For HfC (rock salt), the goal is a strain normal to the plane of 0.39 %, with a tolerance of 0.05 %. The setting to vary is the biaxial strain in the (110) plane, and each run is a PBEsol calculation in VASP. The available runs cover -1, -0.5, +0.5 and +1 % and nothing in between.

We start at +0.5 % and obtain −0.25 %. So far the result is too low, and a crystal that is stretched in a plane usually gets thinner across it. That points the search toward −1 %, where the value becomes 0.53 %. A linear estimate based on the last two runs lands at about −0.73 %, so the next run uses −0.5 %, the nearest available setting. It gives 0.26 %. Between −1 % and −0.5 %, neighbours among the available settings, the results bracket the target of 0.39 % without either landing inside the tolerance. −0.5 % comes closest, at 0.26 %. Linear interpolation places the target at about −0.74 %.